We require the thickness of a film with (10-10) faces that brings the density of states near the Fermi level of Hf (hcp) to 1.24 states/eV per atom (tolerance 0.02 states/eV per atom). Runs were made with VASP 6.6.1 at the r2SCAN level. Before these calculations, all structures had been relaxed using PBEsol. The settings that can be calculated are 5.5, 8.2, 11 and 13.7 Å. Values in between cannot be run.

The first run, at 8.2 Å, gives 1.28 states/eV per atom. This is too high, and a single run does not show which way to go, so a second run was made at 13.7 Å. It gives 1.11 states/eV per atom. The results at 8.2 Å and 13.7 Å straddle the target. A run at 11 Å, in between, gives 1.24 states/eV per atom. The result is within tolerance of the target of 1.24 states/eV per atom, and the search closes here.